**Determination of the biaxial strain in the (0001) plane at which WMoSe4 (P-6m2) attains a specified density**

At which biaxial strain in the (0001) plane does the density of WMoSe4 (P-6m2) come to 7.722 g/cm³, to within 0.030 g/cm³? This is answered here by PET-MAD-S 1.6+D3(BJ) calculations using UPET. No settings other than -1.2, 0, +1.2 and +2.4 % are available for runs.

A first calculation is made at 0 %, with the result 7.939 g/cm³.
A value that is too high has been obtained up to this point. Given that stretching a crystal usually lowers its density, the next run is made at +2.4 %. The result is 7.630 g/cm³.
On a straight line through the last two results the target lies near +1.7 %. This is approximated by +1.2 %, which gives 7.782 g/cm³.
No available setting gives a result within the tolerance. The target of 7.722 g/cm³ lies between the results for +1.2 % and +2.4 %, which are neighbouring settings, but neither result is close enough. The closest is obtained at +1.2 %, with 7.782 g/cm³. A straight line between the two results reaches the target at about +1.7 %.